### Selection among crystals that contain gallium by minimum direct gap

The target is a minimum direct gap of 0.961 eV, with a tolerance of 0.090 eV, and the candidates are 12 crystals that contain gallium. Their minimum direct gap is calculated individually with PBE in GPAW. All calculations use structures relaxed beforehand with PBEsol.

The mean atomic mass of each candidate is already known and is listed in the following table.

```
candidate	structure	mean atomic mass (u)
Al2GaAs3	Imm2	58
GaN	NiAs type	42
Ga3InO6	Cm	42
ScGaO3	R32	33
K2GaAgF6	Fm-3m	37
ScGaN2	Pna2_1	36
GaInO3	R32	47
Ga2O3	R-3	37
YAl2GaN4	Cm	34
Ga2SiGeO7	Cm	32
AlGaSe3	Cm	67
Ga4As2PN	I-4	59
```

The selection relies on a trend found earlier for crystals that contain gallium: a higher mean atomic mass mostly accompanies a smaller minimum direct gap.

The first candidate is GaN, whose minimum direct gap comes out as 1.681 eV.

Since the value is too high, the search moves to a higher mean atomic mass and takes GaInO3 (47 u), which yields 1.872 eV.

The rule of thumb fails for GaInO3, whose result moved away from the target. Factors other than the mean atomic mass evidently contribute, and further candidates are examined. Being above the target, the result points to a crystal with a higher mean atomic mass. For Al2GaAs3, with 58 u, the calculation gives 1.459 eV.

The result exceeds the target. The next candidate is therefore AlGaSe3, whose mean atomic mass is higher at 67 u. Its result is 0.994 eV.

With this result the search among the crystals is complete, after four runs.